This section records a search among 13 crystals that contain hafnium for one with a density of 6.73 g/cm³, with a tolerance of 0.20 g/cm³. Candidates are calculated one after another with WC using SIESTA 5.4.2. Each candidate is listed below together with its mean atomic mass, which is already known.

```
candidate            mean atomic mass (u)
HfSi2GeO8 (I-4m2)                      36
ZrHfPd2Si4 (Pm)                        74
ZrHfO4 (P-4m2)                         56
HfB (rock salt)                        95
CaHfO2F2 (R3m)                         48
HfTiSi (P6_3/mmc)                      85
Hf3VO8 (Cmmm)                          60
ZrHf2SiO8 (Pm)                         50
HfTiCN (P3m1)                          63
YZrHf2 (Pmm2)                         134
HfMoGe2 (Immm)                        105
HfMo2 (cubic Laves)                   123
ZrHf3O8 (I-42m)                        63
```

For crystals that contain hafnium, previous results indicate that the mean atomic mass and the density tend to rise together, a higher mean atomic mass mostly accompanying a higher density. The next candidate is chosen with this in mind.

1. Beginning with Hf3VO8, the result is 8.43 g/cm³.
2. The result is above the target, which points to a crystal with a lower mean atomic mass. HfSi2GeO8, whose mean atomic mass is 36 u, gives 5.90 g/cm³.
3. The last two results, taken on a straight line, point to a mean atomic mass of about 44 u. Of those still untried, CaHfO2F2 (48 u) lies closest, and it gives 6.62 g/cm³.

The search therefore ends here, after three runs, with this crystal as the answer.